This search goes through 9 crystals of space group C2/m to find one with a band gap of 1.989 eV within 0.100 eV. The calculations use PBE+D3 in GPAW 26.7.0, one crystal at a time. Before these calculations, all structures were relaxed with PBE+D3(BJ).

Each candidate's mean atomic mass, which is known beforehand, is given below.

<table>
<tr><th>candidate</th><th>mean atomic mass (u)</th></tr>
<tr><td>AgAsBr4</td><td>83.7</td></tr>
<tr><td>SnSeS</td><td>76.6</td></tr>
<tr><td>Mg2SnBr6</td><td>71.9</td></tr>
<tr><td>As2Se3</td><td>77.4</td></tr>
<tr><td>BiSbTeSe2</td><td>123.3</td></tr>
<tr><td>LiAsBr4</td><td>66.9</td></tr>
<tr><td>MgZnH4O4</td><td>15.8</td></tr>
<tr><td>MgHgTe10</td><td>125.1</td></tr>
<tr><td>CdHgCl4</td><td>75.8</td></tr>
</table>

Earlier results for crystals of space group C2/m show that those with a higher mean atomic mass mostly have a smaller band gap. This guides the choice of the next candidate.

1. We start with SnSeS, which gives 0.730 eV.
2. To bring the value up, we go to a lower mean atomic mass. The candidate MgZnH4O4, at 15.8 u, gives 3.037 eV.
3. That is above the target, so we choose LiAsBr4, whose mean atomic mass of 66.9 u is higher. It gives 1.935 eV.

It matches the target of 1.989 eV within the tolerance, and the search stops after three runs.